Data on Sc3Al3Ga5BN12 (P31m): biaxial strain in the (10-10) plane and the resulting band gap

Runs with r2SCAN in VASP 6.6.1 are used to find the biaxial strain in the (10-10) plane at which Sc3Al3Ga5BN12 (P31m) has a band gap of 2.665 eV, to within 0.005 eV. Calculations are available only at the following settings: -3, -2, -1 and 0 %.

A first calculation at 0 % gives 2.687 eV.

The search proceeds to -1 % and obtains 2.664 eV. This follows from the first run, made at the edge of the range, having returned too high a value, which left only one side to explore.

This is within the tolerance, and the search ends after two runs.

Between the runs, interpolation puts exactly 2.665 eV at about -0.96 %.